### Finding the biaxial strain in the (0001) plane that gives YAl3 (P6_3/mmc) a set mean nearest-neighbour distance

We want the biaxial strain in the (0001) plane at which the mean nearest-neighbour distance of YAl3 (P6_3/mmc) reaches 2.812 Å, within 0.001 Å. PBEsol calculations in VASP answer this. Only a fixed set of settings is available: -3.6, -2.4, -1.2 and 0 %.

Run one uses 0 % and yields 2.828 Å.
Physics points the way here: stretching a crystal usually moves its atoms apart. With the value too high, we pick -1.2 %. The result is 2.817 Å.
The direction is right, the step too short. At -2.4 % the result is 2.812 Å.
We are within the tolerance now, and the search stops after three runs.